Matching a set minimum direct gap within a group of crystals that contain oxygen

Goal: a minimum direct gap of 2.2 eV ± 0.1 eV among 9 crystals that contain oxygen. Candidates are calculated one by one (LDA, GPAW). The crystal structures were relaxed beforehand with PBEsol.

Candidates with their known mean atomic mass:

```
candidate          mean atomic mass (u)
TaPb2SbO6 (Amm2)                  81.31
ZrTiO4 (Pmma)                     33.85
CaZnSi2O6 (C2/c)                  25.76
BaHfAl2O6 (Imm2)                  46.58
NbCuO3 (C2/m)                     40.89
Sr2ZnWO6 (P2_1/c)                 52.05
SnO2 (Pbcn)                       50.24
Ge2N2O (Cmc2_1)                   37.85
B2O3 (Cmc2_1)                     13.92
```

Among crystals that contain oxygen, a higher mean atomic mass has mostly gone with a smaller minimum direct gap in earlier results, and the choice follows this. SnO2 comes first and yields 1.2 eV. The result is too low. NbCuO3, with the lower mean atomic mass of 40.89 u, follows and gives 1.2 eV. Too low, hence ZrTiO4, with mean atomic mass 33.85 u, which is lower. It gives 2.2 eV. The result meets 2.2 eV within the tolerance, and this crystal is the one looked for.